## Candidates among crystals that contain sulfur for a specified minimum direct gap

This brief looks among 12 crystals that contain sulfur for one with a minimum direct gap of 1.481 eV, with a tolerance of 0.050 eV. Runs use HSE06 in the unnamed code, one candidate at a time. Structures had been relaxed with r2SCAN+D3(BJ) prior to these runs. The table shows the mean atomic mass, which is known for all candidates.

```
candidate,structure,mean atomic mass (u)
ZrSeS,P2/m,67.42
WMoS4,P-3m1,68.01
SnSeS,P2/m,76.58
AlGa2Tl3Se3S3,Cm,92.72
Li3AlGa2Se3S3,Cm,43.36
GaHgSeS,P-6m2,95.34
PtS2,CdI2 type,86.40
GaInSeS,P-6m2,73.89
Au2SO4,Fddd,70.00
BiSbTe2S,R3m,123.60
GaTlSeS,P-6m2,96.28
AlGa2In3Se3S3,Cm,70.33
```

For crystals that contain sulfur, earlier results show mean atomic mass and minimum direct gap mostly moving in opposite directions: a higher mean atomic mass usually means a smaller minimum direct gap. I pick candidates accordingly.

Starting with BiSbTe2S, I obtain 0.470 eV.

Too low. I pick AlGa2Tl3Se3S3, with a lower mean atomic mass of 92.72 u, and get 0.931 eV.

That is too low, so I turn to a crystal with a lower mean atomic mass: SnSeS, at 76.58 u. It gives 1.731 eV.

A straight line through the last two results puts the target at a mean atomic mass of about 81.62 u. Of those left, PtS2 comes nearest (86.40 u), and it gives 1.598 eV.

Search ended without a match. The results and the guiding rule point to a mean atomic mass between 86.40 u and 92.72 u, but none of the remaining candidates falls in that interval. Closest result: PtS2, with 1.598 eV.